This section locates, by PBE calculations in the unnamed plane-wave code, the pressure for which the shortest interatomic distance of Ti (hcp) equals 2.896 Å within 0.004 Å. Calculations are available only at -2, -1, 0, 0.9, 4.5, 9, 15, 22.5 and 30 GPa.

We begin at 0.9 GPa, which gives 2.871 Å. It is known that pressure usually brings the atoms closer together. As the result was too low, the search moved to −2 GPa and obtained 2.896 Å. The value of 2.896 Å at −2 GPa meets the target. In total, two runs were needed.